The aim here is a volume per atom of 11.5 Å³ for ScInN2 (C2), to within 0.1 Å³, by adjusting the share of In replaced by Ga. Each trial is a calculation with PET-OMat-S+D3(BJ) in UPET. The calculations can only be carried out at a fixed set of settings, namely 0, 33.3, 66.7 and 100 %.

The first run, at 0 %, gives 12.0 Å³.

The first run already used a setting at one end of the available range, and its result came out too high. That leaves only settings on one side to try, so the next run uses 33.3 %. It gives 11.5 Å³. The value now falls within the accepted range around the target, so the search is complete after two runs.